The aim is to locate the pressure for which the bulk modulus of MgSiO3 (R-3) comes to 242 GPa within 3 GPa, using PBEsol in VASP. The choice is restricted to 0, 3, 6, 9 and 12 GPa, since those are the only settings at which runs can be made.

A first calculation at 0 GPa comes out at 202 GPa.

The first run used the setting at the very end of the range, and its result was too low, so the search continued with the settings on the only side left, beginning with 6 GPa. It gave 229 GPa.

A linear estimate from the last two results points to roughly 8.9 GPa. Running at 9 GPa, the nearest setting to that, gives 242 GPa.

The result is within the tolerance, which ends the search after three runs.